Finding the thickness of a film with (110) faces at which BeSe (zinc blende) reaches a set minimum direct gap

At which thickness of a film with (110) faces does the minimum direct gap of BeSe (zinc blende) reach 4.621 eV, within 0.070 eV? I answer this with r2SCAN calculations in VASP. Calculations can be run at 3.7, 9.2, 14.6 and 20.1 Å, but not at values in between or beyond these.

Starting at 9.2 Å, I get 3.422 eV. That is too low, and one run does not tell me which way to go, so I make a second run at 20.1 Å. It gives 3.291 eV. The last step went the wrong way, so I run at 3.7 Å, on the other side. It gives 4.622 eV. That is within the tolerance, so the search stops here.